At what share of Li replaced by Zn does Li (hcp) have a density of 0.460 g/cm³, within 0.300 g/cm³? Calculations with PET-MAD-S 1.6 in UPET answer this. The data cover the settings 0, 16.7, 50 and 83.3 % and no others.

A first calculation at 83.3 % returns 6.694 g/cm³. Too high a value at the very first setting, which lies at one end of the range, leaves settings on one side only. Of these, 50 % is tried next and gives 4.216 g/cm³. Moving further in the same direction, to 16.7 %, gives 1.581 g/cm³. The last two runs, joined by a straight line, point to roughly 3 %. 0 % is the closest setting available and yields 0.545 g/cm³. The search is complete after four runs, since the result lies within the tolerance.